The biaxial strain in the (001) plane at which WMoN2 (Pmm2) has a density of 12.277 g/cm³ (tolerance 0.020 g/cm³) is determined from a series of PBE calculations with the unnamed code. Calculations are available only at 0, +1, +2 and +3 %.

The first run, at 0 %, gives 12.441 g/cm³. The result is too high. The next setting, +2 %, was taken on the side indicated by the fact that stretching a crystal usually lowers its density. It gave 12.108 g/cm³. A straight line through the last two results puts the target near +1.0 %. At +1 %, the nearest setting available, the value is 12.275 g/cm³. This satisfies the tolerance for the target value 12.277 g/cm³, and the search ends after three runs.